At which biaxial strain in the (001) plane does SrCaTi2O6 (Pmm2) attain a mean nearest-neighbour distance of 2.011 Å, within 0.001 Å? PET-OMat-S calculations in UPET 0.3.1 address this. We considered exclusively the values -1.5, -1, -0.5 and 0 %.

At 0 %, the initial calculation yields 2.018 Å. Because stretching a crystal usually moves its atoms apart, a result that is too high points to −1 % as the next setting. This run gives 2.002 Å. From a straight line through the two latest results, the target lies near −0.44 %. We use −0.5 %, the closest setting, and obtain 2.010 Å. The result agrees with the target of 2.011 Å within the tolerance, and the search is complete.